On the share of Bi replaced by Sb required for a prescribed lattice parameter a of Bi2Te2Se (single layer)

Using VASP at the PBE level, we search for the share of Bi replaced by Sb at which the lattice parameter a of Bi2Te2Se (single layer) equals 4.25 Å within 0.01 Å. Runs could be performed exclusively at 0, 25, 50, 75 and 100 %, and no intermediate settings were considered.

We begin at 0 %, which gives 4.35 Å. A result that is too high at the outermost setting leaves only one direction open. The subsequent run therefore used 25 %, for which the value was 4.32 Å. A linear estimate based on the last two runs places the target near 83 %. The closest available setting is 75 %, which yields 4.26 Å. The value thus meets the target of 4.25 Å within the stated tolerance, and the search ends here after three runs.